Using PBE in Quantum ESPRESSO, the strain along [110] under uniaxial stress is varied until the volume per atom of Ba2ZrTiO6 (P4/mmm) lies within 0.01 Å³ of 14.34 Å³. Runs are possible at -1.2, 0, +1.2 and +2.4 % only, so the answer has to be one of these settings.

Starting at +1.2 %, the calculation gives 14.24 Å³. It is known that stretching a crystal usually gives it more volume. With the current value too low, this points to +2.4 %, and the result there is 14.33 Å³. This is within the tolerance, and the search ends after two runs.